## Finding the strain along [11-20] under uniaxial stress that gave SnC (P6_3mc) a set transverse strain

Goal: a transverse strain of −0.144 % (within 0.030 %) for SnC (P6_3mc), to be reached by adjusting the strain along [11-20] under uniaxial stress. All runs used optB88-vdW in CP2K 2026.2. Settings available for the runs: -1.6, -0.8, +0.8 and +1.6 %. Nothing in between could be run.

Started at −0.8 %. Result: 0.139 %. Result too high. Because a crystal that is stretched in one direction usually shrinks across it, the search moved to +0.8 %, which returned −0.137 %. With −0.137 % at +0.8 %, the target was met. Search complete after two runs.